Using UPET 0.3.1 with PET-OMAD-S, we screen 11 crystals that contain nitrogen one by one for an elastic constant C11 of 236.14 GPa within 20.00 GPa. The formation energy of each candidate is known from earlier calculations, as listed below.

| candidate | structure | formation energy (eV/atom) |
|---|---|---|
| TiMoCN | P3m1 | -0.646 |
| Sc3NbN4 | Pm-3m | -1.944 |
| AlGaPN | P-6m2 | 0.011 |
| TiNb2N3 | P-6m2 | -1.463 |
| Al6PN5 | P3m1 | -1.190 |
| Sc2CuSnN4 | P-6m2 | -0.610 |
| Li3AgH8N4 | I-4 | -0.415 |
| ZrTiMoN3 | I4mm | -1.374 |
| YGa5N6 | P-3m1 | -0.376 |
| HfMoN2 | P4/mmm | -1.107 |
| TaNb5CN5 | P3m1 | -1.104 |

Among crystals that contain nitrogen, a higher formation energy has mostly gone with a lower elastic constant C11 in earlier results, and this guides the search.

Li3AgH8N4 is tried first, with an elastic constant C11 of 42.42 GPa.

The result falls short of the target. Next is HfMoN2, with a lower formation energy of -1.107 eV/atom, which yields 487.36 GPa.

The linear estimate is a formation energy of about -0.716 eV/atom. TiMoCN, whose formation energy is -0.646 eV/atom, comes nearest and gives 485.51 GPa.

This is too high, so a crystal with a higher formation energy follows: Sc2CuSnN4 (-0.610 eV/atom), giving 186.93 GPa.

No untried candidate has a formation energy between -0.646 eV/atom and -0.610 eV/atom, the interval implied by the results so far and by the rule guiding the search. The search therefore ends without a match. The closest result is 186.93 GPa, for Sc2CuSnN4.